Take Al2GaAs3 (P3m1). We change its biaxial strain in the (11-20) plane until the minimum direct gap is 1.093 eV, within 0.020 eV. The calculations are LDA, done in VASP. Nothing between the listed points is computed. The available settings are 0, +0.8, +1.6 and +2.4 %.

Start with +2.4 %. The value comes out at 0.730 eV. At the extreme setting used first, the computed value is too low. The remaining settings lie on a single side, and +1.6 % is taken next. It gives 0.861 eV. From a straight line through the last two runs, the target sits at roughly +0.18 %. Running at 0 %, the closest option, gives 1.095 eV. That result falls inside the tolerance. The search ends here, with three runs in total.